# Search over biaxial strain in the (001) plane for a target mean nearest-neighbour distance of ZnSn3O4 (Pmm2)

It is to be determined at which biaxial strain in the (001) plane the mean nearest-neighbour distance of ZnSn3O4 (Pmm2) is 2.129 Å, with a tolerance of 0.001 Å. PBE+D3(BJ) calculations in Quantum ESPRESSO are used for this. For this question, results can be obtained at 0, +1, +2 and +3 % only.

A first run was made at +2 %, giving 2.136 Å.

It is known that stretching a crystal usually moves its atoms apart. As the current value is too high, 0 % is chosen for the next run, and a value of 2.122 Å is obtained.

A linear estimate from the last two runs places the target near +1.0 %. The closest available setting is +1 %, where 2.129 Å was obtained.

This agrees with the target of 2.129 Å within the tolerance. The search is therefore completed, after three runs.

A summary of all runs is given below, arranged in the order of their execution.

```
strain (%),mean nearest-neighbour distance (Å)
2,2.136
0,2.122
1,2.129
```